## Which number of layers brings CuCl (P4_2/ncm) to the wanted band gap?

The task is to find the number of layers that brings the band gap of CuCl (P4_2/ncm) to 2.36 eV, within 0.02 eV. Calculations with PBE+D3(BJ) in VASP answer it. We restrict the search to 1, 2, 3 and 4 layers, since the setup allows runs at these settings only.

We begin with a run at 3 layers, which gives 2.28 eV. This is too low, and one run does not show which way to go, so we make a second run at 2 layers. It gives 2.36 eV. That meets the tolerance, and the search for 2.36 eV ends here.